To find the biaxial strain in the (001) plane at which NiSi2 (fluorite) has a mean nearest-neighbour distance of 2.349 Å (within 0.001 Å), I did a series of PBEsol runs with GPAW. I should mention that I'm limited to -1, 0, +1 and +2 %, and runs at any other setting aren't possible.

A first calculation at 0 % came out at 2.338 Å.

Because stretching a crystal usually moves its atoms apart, a value that is too low tells you which side of the range to search. I therefore went to +2 % and got 2.349 Å. That falls within the tolerance, so no further runs were needed.